# Matching a given density of states near the Fermi level among crystals that contain mercury

The aim is to find which of 14 crystals that contain mercury has a density of states near the Fermi level of 0.41 states/eV per atom, within 0.02 states/eV per atom. The density of states near the Fermi level is calculated for one candidate at a time with rev-vdW-DF2 in CP2K.

The table below lists the mean nearest-neighbour distance of each candidate as obtained in earlier calculations.

```
candidate  structure  mean nearest-neighbour distance (Å)
Hg3SnTeS3       Pmm2                                 2.79
HgSnTeSe       P-6m2                                 2.81
Hg2TeS           R3m                                 2.66
CdHg3TeS3       Pmm2                                 2.76
CdHg2         I4/mmm                                 3.18
NaSrInHg      P4/nmm                                 3.35
CaHg       CsCl type                                 3.27
HgSnS2         P-6m2                                 2.60
Hg5Te4Se      I4/mmm                                 2.97
HgSiB2C       Pmn2_1                                 1.90
HgRuP2           R3m                                 2.31
HgGeB2C       Pmn2_1                                 1.96
HgSnSe2        P-6m2                                 2.73
CuHg2Sn      Heusler                                 3.08
```

Earlier results for crystals that contain mercury show that a larger mean nearest-neighbour distance mostly goes with a higher density of states near the Fermi level. This tendency guided the choice of candidates.

The first calculation, for Hg3SnTeS3, yields a density of states near the Fermi level of 0.28 states/eV per atom.

To raise the result, a candidate with a larger mean nearest-neighbour distance is selected: CuHg2Sn (3.08 Å), giving 0.48 states/eV per atom.

The straight line through the two latest results indicates a mean nearest-neighbour distance of about 2.98 Å. Among those left, Hg5Te4Se, at 2.97 Å, is nearest. It yields 0.59 states/eV per atom.

The result for Hg5Te4Se moved away from the target, contrary to the rule of thumb, so the mean nearest-neighbour distance does not alone determine the outcome. The search continues. Since the result is too high, HgSnTeSe is chosen next for its smaller mean nearest-neighbour distance of 2.81 Å. Its calculated value is 0.40 states/eV per atom.

This crystal is therefore the one sought.